# A computational search of crystals with the half-Heusler structure for a specified density

The density is to be calculated, candidate by candidate, for 10 crystals with the half-Heusler structure until one matches 7.25 g/cm³ within 0.20 g/cm³. All runs use rSCAN in VASP.

Known values of mean atomic mass for the candidates are as follows.

\begin{tabular}{lr}
\hline
candidate & mean atomic mass (u) \\
\hline
VIrSi & 90.42 \\
TiNiSb & 76.11 \\
HfNF & 70.50 \\
LiCdP & 50.11 \\
VRuSi & 60.03 \\
VCoSi & 45.99 \\
TaFeSb & 119.52 \\
TiRuTe & 92.18 \\
LiMgP & 20.74 \\
HfNiSi & 88.42 \\
\hline
\end{tabular}

Among crystals with the half-Heusler structure, previous calculations indicate that those with a higher mean atomic mass tend to have a higher density. The search uses this trend.

The first candidate is LiMgP, with a density of 1.94 g/cm³.

The result falls short of the target. We turn to TiNiSb, whose mean atomic mass is higher at 76.11 u, and obtain 7.36 g/cm³.

This is the crystal sought, and the search ends after two runs.